Which of the crystals of space group C2 has the wanted formation energy

We look for a crystal among 11 crystals of space group C2 whose formation energy is -0.706 eV/atom, to within 0.100 eV/atom. Candidates are calculated one by one with PBEsol in GPAW.

The volume per atom of each candidate is known from earlier calculations and is listed below.

```
candidate    volume per atom (Å³)
Li4SiCS6                     18.5
ZrSi2GeO8                    16.9
AlGa2In4As7                  25.7
Ti2SiGe3                     15.1
Fe2TeSO8F2                   12.8
Nb4AsP3                      15.9
Al2CdTe2Se2                  28.5
BiSbTe3                      32.1
Si8Ge7C                      19.6
LuYSi2O7                     12.8
CsCdI2Br                     37.5
```

We rely on a trend seen in earlier results for crystals of space group C2. Those with a larger volume per atom mostly have a higher formation energy. The first candidate is LuYSi2O7, whose formation energy comes out at -3.250 eV/atom. Since the value falls short of the target, BiSbTe3 was taken next because of its larger volume per atom of 32.1 Å³. The result is -0.051 eV/atom. A straight line through the two latest results meets the target at a volume per atom of about 28.1 Å³, so the next candidate is Al2CdTe2Se2, at 28.5 Å³. It yields -0.576 eV/atom. A straight line through the last two results puts the target at a volume per atom of about 27.6 Å³. Of the remaining candidates, AlGa2In4As7 comes nearest (25.7 Å³), and it gives -0.257 eV/atom. The result for AlGa2In4As7 moved away from the target, against the rule of thumb, so the volume per atom is not all that counts. The search continues. Since the result exceeds the target, the next choice is Li4SiCS6, whose volume per atom of 18.5 Å³ is smaller. It yields -0.715 eV/atom. So this is the crystal that was looked for, and no further candidates need to be checked.